### Searching crystals of space group P3m1 for a wanted transverse speed of sound

Which of 15 crystals of space group P3m1 has a transverse speed of sound of 3.299 km/s, within 0.100 km/s? I calculated the transverse speed of sound for one candidate at a time, using PET-MAD-S 1.6 in UPET.

Below is the mean atomic mass of each candidate, which is already known.

\begin{tabular}{lr}
\hline
candidate & mean atomic mass (u) \\
\hline
ZnCdHgSe3 & 103 \\
TaNbC2 & 74 \\
In2SbP & 96 \\
Si11Ge & 32 \\
Al6SbAs3N2 & 45 \\
BeGeAs2 & 58 \\
AlInAs2 & 73 \\
Al5InSb4As2 & 74 \\
Zn2BeS3 & 39 \\
Hf3Al2WC2 & 100 \\
MgZn5Te5S & 85 \\
CuAuSnBi & 147 \\
In2CS & 68 \\
Al4PN3 & 23 \\
Si7Ge2Sn7 & 73 \\
\hline
\end{tabular}

The choice of candidates rests on earlier results for crystals of space group P3m1: those with a higher mean atomic mass mostly have a lower transverse speed of sound. Al4PN3 comes first. The calculation gives 5.142 km/s. That is too high, so the next candidate has a higher mean atomic mass: MgZn5Te5S, at 85 u. It gives 2.072 km/s. The linear estimate from the last two results is a mean atomic mass of about 60 u. The closest remaining candidate is BeGeAs2, at 58 u, giving 3.135 km/s. A linear estimate through the last two results puts the mean atomic mass at about 54 u. The nearest remaining crystal, Al6SbAs3N2 at 45 u, gives 2.805 km/s. Contrary to expectation from mean atomic mass, the result for Al6SbAs3N2 lies further from the target. The search continues with another candidate. Since the value is too low, the next choice is Si11Ge, whose mean atomic mass is lower at 32 u. The result is 4.603 km/s. The last two results give a linear estimate of about 41 u for the mean atomic mass. Among the remaining candidates, Zn2BeS3 is nearest at 39 u. It gives 3.365 km/s. This is the crystal in question. The search is finished after six runs.